Determination of the biaxial strain in the (111) plane at which MgO (rock salt) attains a target minimum direct gap

The aim was to find the biaxial strain in the (111) plane for which the minimum direct gap of MgO (rock salt) equals 4.88 eV to within 0.02 eV. To this end, PBEsol calculations were run with FLEUR. Calculations can be performed only at the following settings: -3.6, -2.4, -1.2 and 0 %.

Initially, −3.6 % was used, and 5.02 eV was obtained. A value above the target was obtained in the first run, which used a setting at one end of the range. The search is therefore continued on the one remaining side, with −2.4 %. The result is 4.89 eV. With 4.89 eV at −2.4 %, the target of 4.88 eV is met. The search required two runs.